### TaSiC2 (P6_3mc): solving for the biaxial strain in the (0001) plane that yields a given density

We want to find the biaxial strain in the (0001) plane at which TaSiC2 (P6_3mc) has a density of 7.94 g/cm³, give or take 0.01 g/cm³. The runs use PBEsol in GPAW. Only the following settings are available for runs: 0, +0.75, +1.5 and +2.25 %.

At +1.5 %, the first calculation comes out at 7.78 g/cm³.
Running +0.75 % next gives 7.86 g/cm³. This setting was chosen because the value was too low and stretching a crystal usually lowers its density.
Drawing a straight line through the last two points puts the target near 0.00 %. We run at 0 %, the closest setting we can use, and get 7.94 g/cm³.
The result falls within the tolerance, which completes the search.

Here is the full list of runs described above, from first to last.

```
strain (%)  density (g/cm³)
1.5                    7.78
0.75                   7.86
0                      7.94
```